Using CP2K with PBE, we searched for the biaxial strain in the (0001) plane that brought the mean nearest-neighbour distance of Sc3Al2N5 (R-3m) to 2.0965 Å, within a tolerance of 0.0030 Å. Only the settings -4.5, -3, -1.5 and 0 % were available for the calculations.

The first run, at 0 %, gave 2.1543 Å. Because stretching a crystal usually moves its atoms apart and the last result was too high, the search proceeded to -3 %. This run gave 2.1162 Å.

A straight line through the last two runs reached the target at about -4.6 %. The nearest available setting, -4.5 %, gave 2.0974 Å. With this value within the tolerance, the search ended.